Selection of a crystal by band gap from crystals that contain selenium

This search looked for a crystal among 10 crystals that contain selenium whose band gap came to 0.60 eV within 0.06 eV, calculating each candidate in turn with PBE+D3(BJ) in CP2K. Before the search, the formation energy of each candidate was known from earlier calculations. The values were these.

| candidate | structure | formation energy (eV/atom) |
|---|---|---|
| BiSb3Te2Se4 | Pm | -0.2055 |
| Sn4Se3S5 | P3m1 | -0.4235 |
| Na2In2SeO3 | Imm2 | -1.3061 |
| Al4SeS3 | P-6m2 | -0.8750 |
| Ga2TeSe | P-3m1 | -0.4216 |
| CdHgTeSe | R3m | -0.2810 |
| GaInTeSe2 | R3m | -0.4178 |
| MgZn3Se2S2 | Fmm2 | -0.8963 |
| K8SeO3 | Pm-3m | -1.0775 |
| Cd3SeS2 | Cm | -0.6390 |

Since earlier results for crystals that contain selenium had mostly paired a higher formation energy with a smaller band gap, this relation was used to pick the next candidate. First, Al4SeS3 was calculated, giving 1.20 eV. The result exceeded the target, and Sn4Se3S5, whose formation energy was -0.4235 eV/atom, was chosen for its higher formation energy. It gave 0.49 eV. This was too low, so a crystal with a lower formation energy came next: Cd3SeS2, with -0.6390 eV/atom. It gave 0.82 eV. After three runs, the search was closed with no crystal found. The guiding rule and the earlier results placed the formation energy of the wanted crystal between -0.6390 eV/atom and -0.4235 eV/atom. No candidate left to try lay in this interval. The nearest value obtained was 0.49 eV, for Sn4Se3S5.